**Target volume per atom of GaN (wurtzite): search over the biaxial strain in the (0001) plane**

The aim is to find the biaxial strain in the (0001) plane at which the volume per atom of GaN (wurtzite) reaches 11.1 Å³ within 0.1 Å³. Each run uses Tersoff in LAMMPS 22 Jul 2025. Only the settings -1.6, -0.8, 0, +0.8 and +1.6 % are available for calculation.

Starting at 0 %, the result is 11.4 Å³. The last result was too high. The relevant physical fact is that stretching a crystal usually gives it more volume. Accordingly, -0.8 % was chosen next. This run gave 11.3 Å³. A linear estimate from the last two runs places the target near -2.40 %. The run at -1.6 %, the nearest available setting, gives 11.1 Å³. This is within the tolerance. The search is complete.